The task is to determine the pressure that brings the bulk modulus of NaYS2 (R-3m) to 47.2 GPa, allowing a deviation of 0.5 GPa. Each run is a PET-OMAD-S calculation in UPET. Consider only 0, 0.5, 1 and 2 GPa, since runs at any other setting are not possible here.

Start with 2 GPa. The result is 56.4 GPa. The first value is too high, and it was obtained at an end of the range. Only one direction is left. Setting 0.5 GPa gives 52.9 GPa. The last step went the right way but not far enough. The next run is at 0 GPa, further on, and gives 47.4 GPa. The tolerance is satisfied, and the search is complete.